This section seeks the share of In replaced by Cd that brings the lattice parameter c of SrAl2InSb (P3m1) to 8.18 Å, within 0.01 Å. The calculations are done with PET-OMAD-S in UPET 0.3.1. Only the settings 0, 33.3, 66.7 and 100 % were available for the runs.

The first run, at 100 %, gives 8.23 Å. A value that is too high at an end of the range leaves just one direction to go. So the search moves to 66.7 %. This run gives 8.18 Å. Since this result is close enough to the target of 8.18 Å, the search ends.